# Finding the strain along [001] under uniaxial stress that gives Cs2YAgCl6 (Fm-3m) the wanted minimum direct gap

At which strain along [001] under uniaxial stress does the minimum direct gap of Cs2YAgCl6 (Fm-3m) come to 3.87 eV, within 0.01 eV? Calculations with PBEsol in VASP 6.6.1 answer this. For this exercise, the available settings are limited to 0, +1.5, +3 and +4.5 %.

The search begins at 0 %, which gives 4.04 eV. Since the starting setting was an extreme one and its result came out too high, the search can only move in one direction. Trying +1.5 % gives 3.98 eV. Taking a straight line through the last two points, the target falls at about +4.2 %. Running at the nearest setting, +4.5 %, gives 3.87 eV. With this, the result is within the tolerance and we stop after three runs.

For reference, here are the runs just described, listed in the order in which they were done.

```
strain (%)  minimum direct gap (eV)
0                              4.04
1.5                            3.98
4.5                            3.87
```